Target: a maximum zone-centre phonon frequency without LO shift of 658.30 cm⁻¹ within 5.00 cm⁻¹. Candidates: 12 crystals that contain scandium. Calculations: PBE, VASP, one at a time.

For each candidate, the bulk modulus is already available from earlier calculations:

```
candidate  structure  bulk modulus (GPa)
Sc3In2N5        C2/m                 182
ScAl2GaO6         R3                 198
Sc3In2N5        Immm                 183
Sc3BePS4       P-43m                  81
Sc4AlInN6       C2/m                 196
ScGaO3           R32                 183
Ba2ScBiO6     P4/mmm                 114
Sc5AlN6         C2/m                 203
ScAlO3           R-3                 197
ScAlInN3       P-3m1                 198
ScAl3N4        Pm-3m                 229
Sc2InN3       I4/mmm                 186
```

For crystals that contain scandium, earlier results indicate that bulk modulus and maximum zone-centre phonon frequency without LO shift mostly rise together: a higher bulk modulus usually means a higher maximum zone-centre phonon frequency without LO shift. The next candidate is picked on this basis. The first candidate is ScAlO3. Its maximum zone-centre phonon frequency without LO shift: 675.58 cm⁻¹. Above the target, so the choice moves to a lower bulk modulus. Sc3In2N5 (Immm) (183 GPa) gives 585.16 cm⁻¹. The last two results, joined by a straight line, place the target near a bulk modulus of 194 GPa. Sc4AlInN6, with 196 GPa, comes nearest and gives 661.25 cm⁻¹. 661.25 cm⁻¹ for Sc4AlInN6 is within the tolerance. Search finished after three runs.